Tuning the in-plane stress of ReWSe2S2 (P-6m2) through the biaxial strain in the (11-20) plane

The task is to find the biaxial strain in the (11-20) plane at which ReWSe2S2 (P-6m2) has an in-plane stress of -2.7 GPa. A deviation of 0.2 GPa is allowed. Each run uses PBE+D3(BJ) in GPAW 26.7.0. The calculations can be done only at -1.6, -0.8, +0.8 and +1.6 %.

The first run is at +0.8 %. It gives 1.1 GPa. Our value is too high. It is known that more stretching needs more tensile stress. This points to -0.8 % as the next setting. With -0.8 %, the value is -1.3 GPa. The last two runs give a linear estimate of about -1.73 %. The nearest available setting is -1.6 %. There we get -2.7 GPa. The value lies within the tolerance. We stop after three runs.